Setting the biaxial strain in the (001) plane so that MgF2 (rutile) has the required volume per atom

Find the biaxial strain in the (001) plane that brings the volume per atom of MgF2 (rutile) to 11.80 Å³ within 0.04 Å³. Calculations use PBE in VASP 6.6.1. Restrict the search to -1.5, 0, +1.5 and +3 %, since these are the only settings at which runs can be carried out.

The first run, at 0 %, gives 11.28 Å³.
So far the result is too low, and stretching a crystal usually gives it more volume. This points to +3 %, where we obtain 11.77 Å³.
This falls within the tolerance, which ends the search.